# Which strain along [010] under uniaxial stress gives Zn5Hg3S8 (Pm) the volume per atom we want?

At which strain along [010] under uniaxial stress does the volume per atom of Zn5Hg3S8 (Pm) reach 21.79 Å³, within 0.01 Å³? We answer this with Stillinger-Weber calculations in LAMMPS. In this exercise, calculations are limited to 0, +1, +2 and +3 %.

The first run, at 0 %, gives 21.72 Å³. At this point the result is too low, and stretching a crystal usually gives it more volume. The search therefore continues with +2 %, which yields 21.85 Å³. The linear estimate from the last two runs is about +1.1 %. Of the available settings, +1 % is nearest. It gives 21.79 Å³. This is within the tolerance, so the search ends here.